**Finding the biaxial strain in the (001) plane that gives H2O (I4_1/amd) the in-plane stress we want**

This example shows how to search for the biaxial strain in the (001) plane that brings the in-plane stress of H2O (I4_1/amd) to -0.36 GPa, within 0.06 GPa. Each run is a CHGNet 0.3.0+D3(BJ) calculation in the chgnet package. Only the following settings are available for the runs: -1, -0.5, +0.5 and +1 %.

Starting at +0.5 %, we obtain 0.32 GPa. With the value currently too high, we can use the fact that more stretching needs more tensile stress. This points us to -1 %, which gives -0.72 GPa. Using a linear estimate based on the last two runs, the target should lie at about -0.48 %. We try -0.5 %, the nearest available setting, which gives -0.34 GPa. This lies within the tolerance, so the search is finished after three runs.